**A survey of crystals of space group Cm for a prescribed band gap**

Which of 10 crystals of space group Cm has a band gap of 2.51 eV, to within 0.08 eV? To answer this, the band gap is calculated with HSE06@PBE in GPAW 26.7.0 for one candidate at a time. The geometries were not optimised in this step, having previously been relaxed with r2SCAN. The mean atomic mass of each candidate, already known, is listed in the following table.

| candidate | mean atomic mass (u) |
|---|---|
| CdPb3Te2Se2 | 143.4 |
| Al3B5N8 | 15.4 |
| Ge2TeS | 76.2 |
| NaLiY2Se4 | 65.5 |
| NaLiY2Te4 | 89.8 |
| ZnCd5Se5S | 87.9 |
| ZrSnPb2S6 | 81.7 |
| CdZnS2 | 60.5 |
| NaLiY2S4 | 42.0 |
| Ge2PbTe2Se | 114.4 |

Previous results for crystals of space group Cm indicate that the band gap is mostly smaller where the mean atomic mass is higher. This relation informs the selection.

The first candidate is Al3B5N8, for which the band gap comes out as 4.68 eV. This result is too high, so a crystal with a higher mean atomic mass is taken next: ZrSnPb2S6, with a mean atomic mass of 81.7 u. It gives 1.92 eV. On a linear estimate, the target should be met at a mean atomic mass near 67.5 u. NaLiY2Se4, with a mean atomic mass of 65.5 u, is the nearest of the remaining crystals and gives 2.33 eV. A straight line through the preceding two results meets the target at a mean atomic mass of approximately 58.4 u. The candidate closest to this is CdZnS2, with 60.5 u, and it yields 2.56 eV. Accordingly, this is the crystal that was looked for, and no further candidates need be examined.